### Search over strain along [010] under uniaxial stress for a given mean nearest-neighbour distance of TiTaO4 (Cmmm)

This search determines the strain along [010] under uniaxial stress that gives TiTaO4 (Cmmm) a mean nearest-neighbour distance of 1.9968 Å within 0.0020 Å. Each run is a CHGNet 0.3.0 calculation in the chgnet package. Results can be obtained for -3, -2, -1 and 0 %, and for no setting in between or beyond.

At 0 %, the first calculation gives 2.0165 Å. The value so far is too high. Since stretching a crystal usually moves its atoms apart, the next setting is −1 %, which gives 2.0102 Å. The linear estimate from the last two runs is about −3.1 %. The closest setting that can be run is −3 %, and it gives 1.9841 Å. A linear estimate based on the last two runs gives roughly −2.0 %. The next run uses −2 %, nearest to that, and yields 1.9972 Å. This meets the target within the tolerance. The search ends after four runs.